Setting the strain along [100] under uniaxial stress so that TiSn3Se4S4 (Cm) has the required uniaxial stress

Which strain along [100] under uniaxial stress gives TiSn3Se4S4 (Cm) a uniaxial stress of -2.1 GPa, within 0.2 GPa? Runs with r2SCAN in VASP 6.6.1 settle this. The available settings are -3, -1.5, +1.5 and +3 %. Runs cannot be performed anywhere else.

A first calculation at +1.5 % yields 1.0 GPa. At present the value is too high. It is known that more stretching needs more tensile stress, so the search moves to -3 %. This gives -2.1 GPa. This falls within the tolerance, which ends the search.